To find out which biaxial strain in the plane normal to [001] gives ZrB2 (P6/mmm) a volume per atom of 9.98 Å³, within 0.03 Å³, we carry out a series of PBE calculations in the unnamed plane-wave code. Calculations are available only at the following settings: -3, -2, -1.5, -0.5, 0, +0.5, +1 and +3 %.

The first run, at 0 %, gives 10.28 Å³. With the result too high, we can rely on a simple physical fact: stretching a crystal usually gives it more volume. The setting that this suggests next is -0.5 %, and it gives 10.21 Å³.

Following a straight line through the previous two results leads to about -2.14 %, so the next run is at -2 %. It gives 9.99 Å³. Since this agrees with 9.98 Å³ within the tolerance, the search is complete after three runs.